The question is at which pressure the electronic permittivity of LiI (rock salt) reaches 4.56, within 0.02, and PBE calculations in VASP are used to find it. Runs are only possible at 0, 1, 2, 3 and 4 GPa, so the answer has to come from one of those settings.

At 0 GPa, the first result is 4.13. The first run used the setting at the very end of the range, and its result was too low, so the search continued with the settings on the only side left, beginning with 2 GPa. It gave 4.37. A linear estimate from the last two results points to roughly 3.6 GPa. Running at 4 GPa, the nearest setting to that, gives 4.56. The result is within the tolerance, which ends the search after three runs.